**Candidates from crystals that contain hafnium with a required volume per atom**

Among 13 crystals that contain hafnium, one with a volume per atom of 13.5 Å³ (tolerance 0.3 Å³) is sought. Candidates are calculated one after the other with PBE in GPAW 26.7.0.

Each candidate's mean atomic mass, which is known beforehand, is given below.

```
candidate  structure  mean atomic mass (u)
HfTaN2         P-6m2                    97
HfTiCN          C2/m                    63
Hf3Ga2W3         R32                   153
HfTa2CrN4       P3m1                    81
Hf5TaC4         P3m1                   112
HfWN            Cmmm                   125
MgHfO3           R-3                    50
Hf2TiC3        P-3m1                    73
Hf3TiO8        P-4m2                    59
HfTaWC3         C2/c                    97
HfTaSi          Pnma                   129
CeHf3O8        Pm-3m                    67
HfC        NiAs type                    95
```

Earlier results for crystals that contain hafnium show that those with a higher mean atomic mass mostly have a larger volume per atom. This guides the choice of the next candidate. The search begins with Hf3TiO8. Its calculated volume per atom is 11.0 Å³. Since the value is too low, the next candidate is HfC, with a higher mean atomic mass of 95 u. Its result is 13.4 Å³. Since this is within the tolerance of the target, no further crystals need to be examined.